The exercise asked at which strain along [0001] under uniaxial stress the uniaxial stress of Zr2HfNb2N5 (R3m) reached 2.792 GPa, within 0.300 GPa. Calculations with r2SCAN in VASP were used to answer it. Runs could be carried out only at -1, -0.5, +0.5 and +1 %, so the search was restricted to these settings.

The search started with a run at -1 %, which gave -2.886 GPa. The result so far was too low. Since more stretching needs more tensile stress, the next run used +0.5 %, which gave 1.480 GPa.

Drawing a straight line through the last two results, we estimated the target at about +0.95 %. We ran at +1 %, the nearest available setting, and obtained 2.988 GPa. The value was within the tolerance of the target, which ended the search.